### Finding the right share of Ga replaced by Al for the density of ScGa3In2N6 (Cm)

We looked for the share of Ga replaced by Al that brings the density of ScGa3In2N6 (Cm) to 4.7 g/cm³, with a tolerance of 0.1 g/cm³, using PBE in the unnamed code. The calculations could be done at 0, 33.3, 66.7 and 100 % only.

At 66.7 %, the result is 5.1 g/cm³. The value is above the target, but from a single run we do not know in which direction to move. A second run at 100 % gives 4.7 g/cm³. This meets the target of 4.7 g/cm³ within the tolerance, which ends the search.